Tuning the volume per atom of Si4GeC3 (P-43m) by biaxial strain in the (001) plane

At what biaxial strain in the (001) plane does Si4GeC3 (P-43m) have a volume per atom of 12.74 Å³, within 0.03 Å³? PET-MAD-S 1.6 runs in UPET 0.3.1 are used to find out. Runs are possible only at -1.6, -0.8, 0, +0.8 and +1.6 %.

Run one: 0 %, giving 12.54 Å³.
Because stretching a crystal usually gives it more volume, a value that is too low calls for a move toward +0.8 %. There the result is 12.66 Å³.
From the last two runs, a linear estimate gives roughly +1.33 %. +1.6 % is the nearest setting on offer, and it yields 12.79 Å³.
No setting hits the target. +0.8 % and +1.6 % are neighbours, and 12.74 Å³ lies between their results, but neither result is within the tolerance. Closest is +1.6 %, with 12.79 Å³. A straight line between the two reaches 12.74 Å³ at about +1.29 %.